### Screening of crystals with the Heusler structure that contain platinum with respect to minimum optical phonon frequency

The aim was to find which of 10 crystals with the Heusler structure that contain platinum has a minimum optical phonon frequency of 74.35 cm⁻¹ to within 4.00 cm⁻¹. Candidates were calculated one after another with UPET 0.3.1 at the PET-OMAD-S level.

Below, the volume per atom known from earlier calculations is tabulated for each of the candidates.

\begin{tabular}{lr}
\hline
candidate & volume per atom (Å³) \\
\hline
LiMg2Pt & 16.09 \\
LiAl2Pt & 13.75 \\
Sc2ZnPt & 17.43 \\
LiZrPt2 & 15.87 \\
Sc2GaPt & 17.72 \\
LiGa2Pt & 14.08 \\
YPt2Sn & 19.02 \\
LiIn2Pt & 17.27 \\
TaPtRu2 & 14.87 \\
LiSc2Pt & 17.27 \\
\hline
\end{tabular}

Candidates were selected with the help of earlier results for crystals with the Heusler structure that contain platinum, which show that a larger volume per atom mostly coincides with a lower minimum optical phonon frequency.

For YPt2Sn, the first candidate, the minimum optical phonon frequency was calculated as 35.74 cm⁻¹. As the value was too low, Sc2GaPt was taken next because of its smaller volume per atom of 17.72 Å³. A value of 61.72 cm⁻¹ was obtained. Since the value fell short of the target, LiIn2Pt, with a smaller volume per atom of 17.27 Å³, was calculated next, yielding 113.84 cm⁻¹. According to a linear estimate, the target corresponded to a volume per atom of about 17.61 Å³. The next candidate was Sc2ZnPt (17.43 Å³), which gave 74.19 cm⁻¹. The target is met by Sc2ZnPt, with a value of 74.19 cm⁻¹, after four runs.